At which biaxial strain in the (0001) plane does the mean nearest-neighbour distance of Ru4Si3Ge (R3) come to 2.387 Å, within 0.001 Å? Calculations with PBEsol, carried out in the unnamed code, are used to answer this. A run may be performed at each of the settings -2, -1, 0, +1 and +2 %, but at no other setting.

A first run is made at 0 %. It gives 2.395 Å. The result so far is too high, and since stretching a crystal usually moves its atoms apart, the setting -2 % is the appropriate next step. It gives 2.379 Å. Drawing a straight line through the last two points puts the target near -1.0 %. The next run is therefore made at -1 %, the nearest available setting, and gives 2.387 Å. This lies within the tolerance of the target value, and no further runs are needed.

All of the runs discussed above appear in the following table, in chronological order.

| strain (%) | mean nearest-neighbour distance (Å) |
|---|---|
| 0 | 2.395 |
| -2 | 2.379 |
| -1 | 2.387 |